Matching a wanted minimum direct gap within a set of crystals of space group P2/c

Among 11 crystals of space group P2/c, we look for one with a minimum direct gap of 1.584 eV, to within 0.100 eV. Calculations use PBE in Quantum ESPRESSO, one candidate per run. The table below lists the mean nearest-neighbour distance for each candidate, taken from earlier calculations.

| candidate | mean nearest-neighbour distance (Å) |
|---|---|
| VInO4 | 1.8471 |
| LaTaO4 | 2.0104 |
| TaAlO4 | 1.9187 |
| Mg2SO4 | 1.6666 |
| ZrTiO4 | 1.9630 |
| Cd2SO4 | 1.7403 |
| YTaO4 | 1.9904 |
| ZrSiO4 | 1.8230 |
| HfTiO4 | 1.9619 |
| ScTaO4 | 1.9687 |
| LuTaO4 | 1.9727 |

We choose candidates with one rule in mind: in earlier results for crystals of space group P2/c, those with a larger mean nearest-neighbour distance mostly had a larger minimum direct gap. The calculation for ZrSiO4, our first candidate, gives a minimum direct gap of 3.830 eV. The value is above the target. A smaller mean nearest-neighbour distance is therefore sought, and Mg2SO4 (1.6666 Å) is calculated next, giving 1.593 eV. The value is within the tolerance, so the search ends with this crystal after two runs.